Finding the biaxial strain in the (100) plane that brings NiCu3 (Cmmm) to a chosen strain normal to the plane

At which biaxial strain in the (100) plane does the strain normal to the plane of NiCu3 (Cmmm) reach 1.101 %, within 0.200 %? Calculations with PET-OMat-S in UPET answer this. Each candidate setting must come from this list: -2.4, -1.2, +1.2 and +2.4 %.

The search opens at -2.4 % with a result of 2.445 %. The current value is too high. It is known that a crystal that is stretched in a plane usually gets thinner across it, so the search shifts to -1.2 % and finds 1.097 %. That meets the target of 1.101 % within the tolerance, so no further runs are needed.